**Search over share of As replaced by P for a target lattice parameter b in Al4Ga2Sb3As3 (Pm)**

At which share of As replaced by P does the lattice parameter b of Al4Ga2Sb3As3 (Pm) come to 4.23 Å, within 0.01 Å? Calculations with PET-OMat-S in UPET 0.3.1 give the answer. Keep in mind that runs exist for 0, 33.3, 66.7 and 100 % only.

At 100 %, the first run gives 4.14 Å. With the first run at the edge of the range and its value too low, there is just one direction left. We continue with 33.3 % and obtain 4.20 Å. The value moved toward the target, though not far enough. A run further on, at 0 %, gives 4.23 Å. This meets the target within the tolerance. In total the search took three runs.